### Screening crystals of space group I-4m2 for a given band gap

Among 10 crystals of space group I-4m2, one with a band gap of 3.75 eV, within 0.10 eV, is sought. Calculations use PBE in GPAW, for one candidate at a time. The geometries come from an earlier relaxation with PBEsol. The mean atomic mass of each candidate is already known. The table lists it.

```
candidate  mean atomic mass (u)
NbCoNiSi2                    53
YTaSi2O8                     38
NbRuGe2                      85
ScTaSi2O8                    34
HfSi2SnO8                    40
In3SbAs2                    103
HfSi2PbO8                    47
LaCoCuSi2                    64
SnPbSeS                     109
TiSi2SnO8                    29
```

Earlier results for crystals of space group I-4m2 show that those with a higher mean atomic mass mostly have a smaller band gap. This guides the choice of candidate.

First comes YTaSi2O8. Its result is 3.50 eV. This is too low. So a crystal with a lower mean atomic mass is next: ScTaSi2O8, with a mean atomic mass of 34 u. It gives 3.72 eV. This is the crystal that was looked for. The search took two runs.